I want to know at which strain along [010] under uniaxial stress the minimum direct gap of HfSnO4 (Cmmm) comes to 2.34 eV, within 0.01 eV. To find out, I run PBEsol calculations in VASP 6.6.1. The settings at which I am able to carry out runs are -2, -1, 0, +1 and +2 %.

A run at 0 % comes first, and it yields 2.29 eV. The value is too low. With only one run I cannot tell in which direction to move, so I try +2 % next and obtain 2.23 eV. A straight line through the last two runs reaches the target at about -1.7 %. The nearest setting available is -2 %, which gives 2.34 eV. That is close enough to the target of 2.34 eV, and I stop after three runs.